I need the biaxial strain in the (100) plane at which Li5VP2O9 (I4/mcm) has a mean nearest-neighbour distance of 1.737 Å, with a tolerance of 0.001 Å. To find it I ran MACE-MPA-0 calculations in MACE 0.3.16 at several settings. I can run the calculation at -0.5, 0, +0.5 and +1 % and at no other setting.

At 0 % the result is 1.733 Å. The value so far is too low. Since stretching a crystal usually moves its atoms apart, I moved to +0.5 %, which gave 1.736 Å. The result is within tolerance of the target, so no further runs are needed. Total: two runs.